Searching among crystals of space group P-6m2 for a chosen maximum zone-centre phonon frequency without LO shift

Among 12 crystals of space group P-6m2, a crystal with a maximum zone-centre phonon frequency without LO shift of 406.96 cm⁻¹ is sought, with a tolerance of 20.00 cm⁻¹. Each candidate is calculated in turn, using PBEsol in the unnamed plane-wave code. Earlier calculations provide the volume per atom of the candidates. The following table summarises them.

| candidate | volume per atom (Å³) |
|---|---|
| InAu4 | 18.0 |
| Ag3Rh | 15.8 |
| NbAlW | 16.4 |
| NbMoN2 | 10.3 |
| SrCdGe | 27.0 |
| Ta4NbP5 | 15.5 |
| VW3N4 | 9.7 |
| InAsS2 | 21.8 |
| Ta3Nb2N5 | 10.6 |
| TaVB2 | 13.1 |
| Ti5C2N3 | 9.9 |
| Ti12In2TlSn | 17.5 |

For crystals of space group P-6m2, earlier results link volume per atom and maximum zone-centre phonon frequency without LO shift. Those with a larger volume per atom mostly have a lower maximum zone-centre phonon frequency without LO shift. This relation guides the choice. The first candidate, NbMoN2, gives 576.30 cm⁻¹. Since the result is too high, Ta4NbP5 is chosen next for its larger volume per atom of 15.5 Å³. It yields 408.58 cm⁻¹. Ta4NbP5 meets the target of 406.96 cm⁻¹ with 408.58 cm⁻¹. The search ends after two runs.